# Search of point defects in crystals that contain tin for a given change in volume per atom

Goal: among 9 point defects in crystals that contain tin, find one with a change in volume per atom of -3.6 %, within 0.1 %. Change in volume per atom is calculated one candidate at a time with vdW-DF-C09 in SIESTA.

Earlier calculations supply distance to the site's neighbours for all candidates, listed below.

| candidate | crystal structure | defect | mean distance to neighbours (Å) |
|---|---|---|---|
| SnO2 | Pa-3 | Ta-doped, cell of 24 atoms | 2.0153 |
| Si5GeSn4 | Cm | 12.5% Sb | 2.6784 |
| Sn2H2S | C2/m | N-doped, cell of 30 atoms | 2.9387 |
| ZrSnS4 | P3m1 | 4.17% As | 2.6810 |
| BaSnF4 | P4/nmm | In-doped, cell of 24 atoms | 2.2148 |
| SnS2 | I4_1/amd | Rh-doped, cell of 24 atoms | 2.3869 |
| Zn2SiSnN4 | Pc | 25% Al | 1.9005 |
| Sn2TeSeS2 | P3m1 | In-doped, cell of 24 atoms | 2.7170 |
| SiGe5Sn2 | P3m1 | 12.5% In | 2.5816 |

Among point defects in crystals that contain tin, earlier results link a larger distance to the site's neighbours to a smaller change in volume per atom in most cases. The search uses this to pick the next candidate. First candidate: Zn2SiSnN4 with 25% Al. Change in volume per atom: 0.7 %. Result too high. Next candidate N-doped Sn2H2S, distance to the site's neighbours 2.9387 Å, larger than before. Result -3.6 %. This crystal meets the target within tolerance. The search stops here.